Finding the share of In replaced by Ag that gives CaIn2 (P6_3/mmc) a chosen density of states near the Fermi level

We want to find the share of In replaced by Ag at which CaIn2 (P6_3/mmc) has a density of states near the Fermi level of 0.239 states/eV per atom, within 0.010 states/eV per atom. To find it, we use calculations with PBEsol, carried out in VASP 6.6.1. Calculations are available only at the following settings: 0, 4.17, 8.33 and 25 %.

Our starting point is 25 %, which gives 0.489 states/eV per atom. Since the first run already sat at one end of the range of settings and its value was too high, the remaining candidates all lie on one side of it. Of these, 8.33 % comes next, and it gives 0.323 states/eV per atom. The change was in the right direction but not large enough. So we move further, to 4.17 %, which gives 0.237 states/eV per atom. The result lies within the tolerance, so no further runs are needed. If we interpolate between the runs, exactly 0.239 states/eV per atom corresponds to about 4.27 %.

The following table gathers every run from this section, in the order in which it was performed.

```
share replaced (%)  DOS within 0.4 eV of the Fermi level (states/eV per atom)
25                                                                      0.489
8.33                                                                    0.323
4.17                                                                    0.237
```